**Finding the share of Te replaced by Se that gives Te (Pm-3m) a target mean nearest-neighbour distance**

For Te (Pm-3m) we ask which share of Te replaced by Se gives a mean nearest-neighbour distance of 2.79 Å within 0.02 Å. The answer comes from a series of PBEsol calculations carried out in the unnamed code. Our choice is restricted to 0, 37.5, 50, 75 and 100 %, because these are the only settings at which a run can be done.

The first run, at 50 %, gives 2.92 Å. Too high. With only one point we do not yet know which way to move, so we run at 0 % and get 3.15 Å. A straight line through the last two runs reaches the target at about 78 %. The nearest setting available is 75 %, and it gives 2.86 Å. From the last two runs, a straight line suggests 93 %. We take the nearest available setting, 100 %, and obtain 2.79 Å. This matches the target of 2.79 Å within the tolerance, so the search stops after four runs.

All the runs above appear in the table below, in the order in which they were performed.

| share replaced (%) | mean nearest-neighbour distance (Å) |
|---|---|
| 50 | 2.92 |
| 0 | 3.15 |
| 75 | 2.86 |
| 100 | 2.79 |